# Finding the right biaxial strain in the (001) plane for a chosen strain normal to the plane in MnSi (P2_13)

The aim is to find the biaxial strain in the (001) plane that gives MnSi (P2_13) a strain normal to the plane of -0.425 %, within 0.050 %. This is worked out with a series of calculations using PET-OMat-S in UPET. Only -1, -0.5, +0.5 and +1 % are available as settings for the runs.

At +0.5 %, the first calculation comes out at -0.223 %.

Physics gives a clear hint here, since a crystal that is stretched in a plane usually gets thinner across it. As the value so far is too high, the next step is +1 %, which yields -0.440 %.

That is close enough, and the search ends.

Interpolated between the runs, the precise point for -0.425 % lies near +0.965 %.